We search 15 crystals that contain lead for one with an elastic constant C12 of 62.72 GPa to within 3.00 GPa, computing each candidate in turn with PET-OMat-S+D3(BJ) in UPET. Earlier calculations give the volume per atom of each candidate:

| candidate | volume per atom (Å³) |
|---|---|
| PbBi6S10 (R-3m) | 25.56 |
| K4PbSeC (R3m) | 36.78 |
| CdPbTe2 (R3m) | 37.59 |
| BaZr2PbO6 (P4/mmm) | 14.68 |
| SiPbAs2 (R3m) | 28.52 |
| SnPbCl6 (R3) | 29.41 |
| Si3PbC4 (P3m1) | 12.04 |
| TiPbI3Cl3 (P3) | 34.46 |
| ZnPbI4 (P3m1) | 35.82 |
| BaPb2P2 (P-3m1) | 29.98 |
| HgPbI4 (P3m1) | 38.65 |
| MgZn3Pb2Se6 (P31m) | 27.79 |
| GePbAs2 (R3m) | 30.15 |
| PbO (P4/nmm) | 20.09 |
| K4PbCS (R3m) | 34.92 |

Prior data on crystals that contain lead link a larger volume per atom with a lower elastic constant C12 in most cases. This relation directs the search. For SiPbAs2, the first candidate, the elastic constant C12 comes out as 15.33 GPa. Since the value lies below the target, we choose BaZr2PbO6, a crystal with a smaller volume per atom (14.68 Å³). It returns 89.99 GPa. Drawing a straight line through the last two results suggests a volume per atom near 19.74 Å³. The nearest remaining candidate is PbO (20.09 Å³), giving 61.19 GPa. This crystal meets the target of 62.72 GPa within the tolerance, so the search stops here.